For ReMoSe4 (P-6m2), we searched for the pressure that brings the density of states near the Fermi level to 0.509 states/eV per atom, allowing a deviation of 0.004 states/eV per atom, using PBE+D3(BJ) as implemented in GPAW. Runs are available at 0, 1.5, 3 and 6 GPa and at no other settings.

At 3 GPa, the starting point, the result is 0.484 states/eV per atom. The value lies below the target. With only one point we cannot tell the direction, so we tried 0 GPa next and obtained 0.545 states/eV per atom. Following a straight line through the two most recent runs, we expect the target around 1.8 GPa. At 1.5 GPa, the nearest available setting, we obtain 0.508 states/eV per atom. The result falls within the tolerance, so this setting is the one we keep.